**Band gap of NaI (rock salt) as a function of share of I replaced by F**

Runs with PBEsol in VASP are used to find the share of I replaced by F at which NaI (rock salt) reaches a band gap of 3.979 eV. A deviation of up to 0.100 eV is accepted. The runs are limited to 0, 25, 50, 75 and 100 %.

A run at 75 % comes first. It gives 4.497 eV. The value is above the target. The direction is not yet known, so a second run follows at 50 %. It gives 3.965 eV.

The tolerance is met, so the search ends. It took two runs in total. Exactly 3.979 eV would fall at about 50.7 %, interpolated between the runs.